Selection among crystals that contain molybdenum of a crystal with a prescribed elastic constant C33

Among 14 crystals that contain molybdenum, a crystal is sought whose elastic constant C33 is 846 GPa, to within 20 GPa. For this purpose the elastic constant C33 is calculated candidate by candidate with PET-OMat-S using UPET 0.3.1. For each candidate, the formation energy has already been calculated. The values are given below.

<table>
<tr><th>candidate</th><th>structure</th><th>formation energy (eV/atom)</th></tr>
<tr><td>TiMoN</td><td>R3m</td><td>-0.8244</td></tr>
<tr><td>CrMoC2</td><td>P4/mmm</td><td>0.1338</td></tr>
<tr><td>AlRhRuMo</td><td>P4mm</td><td>-0.4707</td></tr>
<tr><td>NiMoGe4</td><td>R-3m</td><td>0.0674</td></tr>
<tr><td>ZrMo2CN2</td><td>I4/mmm</td><td>-0.4681</td></tr>
<tr><td>PdMoSi2</td><td>P4/mmm</td><td>-0.2585</td></tr>
<tr><td>TaMoSi3Ge</td><td>P4mm</td><td>-0.3483</td></tr>
<tr><td>Mn5Mo3</td><td>P4/mmm</td><td>0.1044</td></tr>
<tr><td>NbMo3N4</td><td>P-6m2</td><td>-0.6327</td></tr>
<tr><td>V5MoN6</td><td>P-6m2</td><td>-1.1021</td></tr>
<tr><td>Al6CoCuMo</td><td>I4mm</td><td>-0.0495</td></tr>
<tr><td>Al6CuRuMo</td><td>I4mm</td><td>-0.0434</td></tr>
<tr><td>W5Mo2N7</td><td>P-6m2</td><td>-0.2717</td></tr>
<tr><td>FeNiMo</td><td>P3m1</td><td>0.2063</td></tr>
</table>

The choice is guided by a trend seen in earlier results for crystals that contain molybdenum: among them, a higher formation energy mostly goes with a lower elastic constant C33.

1. As the first candidate, NbMo3N4 is taken. Its elastic constant C33 comes out as 742 GPa.
2. Since the value falls short of the target, a candidate with a lower formation energy is chosen, namely TiMoN (-0.8244 eV/atom). The calculation yields 341 GPa.
3. The result obtained for TiMoN does not follow the expected trend and moves away from the target. Hence the formation energy is not all that counts, and additional candidates are calculated. To raise the result, a crystal with a lower formation energy is required, and V5MoN6, with -1.1021 eV/atom, is selected. It gives 846 GPa.

The result lies within the tolerance of the target, so this is the crystal that was looked for, and the search is concluded after three runs.